### Tuning the band gap of GeO2 (rutile): a search over thickness of a film with (100) faces

The aim is to find the thickness of a film with (100) faces at which the band gap of GeO2 (rutile) reaches 3.951 eV, to within 0.020 eV. This is determined from calculations with HSE06@PBE in GPAW 26.7.0. Structural relaxation was carried out separately, with PBEsol, before these values were calculated. Calculations are available only at 6.6, 8.9, 11.1 and 13.3 Å.

Starting at 13.3 Å, the result is 3.749 eV. A value below the target from the first run, taken at an end of the range, leaves only one direction open. Next in that direction is 11.1 Å, with a result of 3.838 eV.

This moved towards the target but fell short. A run further on, at 8.9 Å, gives 3.965 eV. This meets the target within the tolerance, so the search is complete after three runs.